**Finding a match for a specified formation energy among crystals that contain cadmium**

To find a crystal among 9 crystals that contain cadmium whose formation energy equals -0.380 eV/atom within 0.010 eV/atom, we calculated the formation energy candidate by candidate using PBEsol+D3 in SIESTA.

The table below lists the mean nearest-neighbour distance of each candidate, as known from earlier calculations.

| candidate | structure | mean nearest-neighbour distance (Å) |
|---|---|---|
| Cd2SeS | Cm | 2.529 |
| Cd2PCl | P3m1 | 2.520 |
| MgCdSe2 | P3m1 | 2.567 |
| Cd2TeSe | Pmn2_1 | 2.656 |
| Cd2HgS3 | I-4m2 | 2.495 |
| Cd2PbS3 | I-4m2 | 2.557 |
| Cd4Te3S | Pmm2 | 2.649 |
| ZnCd4HgTe6 | Pm | 2.736 |
| Cd5Te4Se | I-4 | 2.705 |

Among crystals that contain cadmium, earlier results indicate that a larger mean nearest-neighbour distance is mostly accompanied by a higher formation energy. This relation was used to select the next candidate.

The search started with Cd2PbS3, whose formation energy comes out as -0.622 eV/atom.

This is below the target, so we turned to a crystal with a larger mean nearest-neighbour distance, namely Cd2TeSe (2.656 Å), which gives -0.382 eV/atom.

This crystal is therefore the one sought, and the search ended after two runs.